### Crystals of space group Cm: selecting by band gap

Which of these 10 crystals of space group Cm has a band gap of 1.52 eV, within 0.08 eV? Each candidate is calculated in turn, with r2SCAN+D4 in the unnamed code. A relaxation with r2SCAN preceded these calculations.

The table gives the mean atomic mass, known for all candidates.

| candidate | mean atomic mass (u) |
|---|---|
| Ga7Sb4As3 | 85.7 |
| In5As4P | 90.5 |
| Ga5As4P | 67.9 |
| Mg3Zn2HgSe2S4 | 57.5 |
| Ba2CuAgO3 | 70.6 |
| CuAg2Se3C3N3 | 49.5 |
| CuAg2SeC3S2N3 | 41.7 |
| AlGa2In2P5 | 55.1 |
| CuAg2C3S3N3 | 37.8 |
| Al5As4P | 46.6 |

The choice rests on earlier results for crystals of space group Cm. In these, the band gap mostly falls as the mean atomic mass rises.

Start with CuAg2SeC3S2N3. Result: 2.25 eV. Too high. Next comes a crystal with a higher mean atomic mass, Mg3Zn2HgSe2S4 (57.5 u). Result: 1.79 eV. From the last two results, a straight line gives a mean atomic mass of about 66.8 u. The candidate Ga5As4P, at 67.9 u, is nearest. It gives 1.21 eV. The search ends without a match. The results so far and the search rule place the wanted mean atomic mass between 57.5 u and 67.9 u. No untried candidate has a mean atomic mass in that range. The closest result was that of Mg3Zn2HgSe2S4, at 1.79 eV.